Which of 8 crystals of space group I-42m that contain arsenic has a transverse speed of sound of 2.328 km/s within 0.060 km/s? Candidates calculated in turn with PET-OMat-S using UPET.

Known mean atomic mass for all candidates:

```
candidate	mean atomic mass (u)
B4AsP3	26.39
In2CdSiAs4	83.73
BeAl2SiAs4	48.84
In2CdSnAs4	95.06
In4As3P	89.38
In4SbAsP2	89.74
Ga2CdSiAs4	72.45
Na4Zn3HgAs4	65.70
```

The choice of candidates relies on earlier results for crystals of space group I-42m that contain arsenic, in which a higher mean atomic mass has mostly come with a lower transverse speed of sound.

Ga2CdSiAs4 first. Result 2.584 km/s. Above target, so higher mean atomic mass next: In2CdSiAs4, mean atomic mass 83.73 u, gives 2.335 km/s. Accepted as the crystal looked for. Total: two runs.